## Target band gap among crystals that contain indium

Among 12 crystals that contain indium, we search for one with a band gap of 1.80 eV, within 0.06 eV. Candidates are calculated one at a time with WC in SIESTA 5.4.2. All structures had been relaxed with PBEsol before these calculations. Known values of the mean atomic mass for the candidates:

```
candidate           mean atomic mass (u)
YScGaInN4 (P2/m)                   46.80
InPtSn (Pmmn)                     142.87
YInN2 (I4_1/amd)                   57.94
ScAl2InN4 (P2/m)                   33.72
AlGa2In3N6 (P3m1)                  49.58
Sc3InN4 (R-3m)                     38.21
YAl2InN4 (P2/m)                    39.21
ScIn3 (Cu3Au type)                 97.35
InPtSn (P-4m2)                    142.87
Al3InCu2 (Fmm2)                    53.81
AlInAsN (R3m)                      57.68
AlInS3 (R32)                       47.60
```

For crystals that contain indium, earlier results show that a higher mean atomic mass mostly goes with a smaller band gap, and the choice of candidates follows this.

We start with YScGaInN4, which gives 0.19 eV.

This is too low, so a crystal with a lower mean atomic mass is next: ScAl2InN4, at 33.72 u. It gives 1.82 eV.

The result is within tolerance, and the search ends with this crystal after two runs.